Among 8 crystals of the NiAs type, a volume per atom of 16.3 Å³ (tolerance 0.3 Å³) is sought. Each candidate is calculated in turn with PBEsol using GPAW.

For all candidates, the mean atomic mass is known beforehand:

| candidate | mean atomic mass (u) |
|---|---|
| TiSe | 63 |
| HfC | 95 |
| AuSn | 158 |
| PtTe | 161 |
| PdTe | 117 |
| TiAs | 61 |
| TiTe | 88 |
| ZrC | 52 |

For crystals of the NiAs type, previous results link a higher mean atomic mass to a larger volume per atom in most cases, which informs the next choice.

Starting with TiTe gives a volume per atom of 20.3 Å³. Too high. The next choice is ZrC, whose mean atomic mass is lower at 52 u. It yields 12.7 Å³. Joining the last two results by a straight line, the target corresponds to a mean atomic mass near 69 u. Next is TiSe, at 63 u, giving 16.5 Å³. It matches the target of 16.3 Å³. Search complete after three runs.